Matching a set maximum zone-centre phonon frequency without LO shift within crystals of space group P2/m

Question: which of 12 crystals of space group P2/m has a maximum zone-centre phonon frequency without LO shift of 570.9 cm⁻¹, within 20.0 cm⁻¹? We calculate the maximum zone-centre phonon frequency without LO shift with PET-OMat-S in UPET 0.3.1, one candidate at a time.

For every candidate, the bulk modulus is available from earlier calculations. They are listed below.

| candidate | bulk modulus (GPa) |
|---|---|
| Zr6HfRuN8 | 240 |
| AgW3 | 228 |
| Nb6P5C | 169 |
| MnFe2Co | 150 |
| CrMoSe2C2 | 133 |
| TaNbC | 222 |
| Ag2Au3Pd2Si3 | 114 |
| Cu2Au3Pd2Si3 | 128 |
| NaScZn4As4 | 59 |
| Ta3WN4 | 343 |
| InCuAu2Sn4 | 52 |
| Pb4Te2SeS | 43 |

Earlier results on crystals of space group P2/m link the two properties. Where the bulk modulus is higher, the maximum zone-centre phonon frequency without LO shift is mostly higher as well, and this guides which candidate to try.

First candidate: AgW3. Its maximum zone-centre phonon frequency without LO shift comes out at 200.9 cm⁻¹. Too low, so we go to a higher bulk modulus: Ta3WN4 (343 GPa), which gives 574.1 cm⁻¹. This is the crystal that was sought, with a value matching 570.9 cm⁻¹.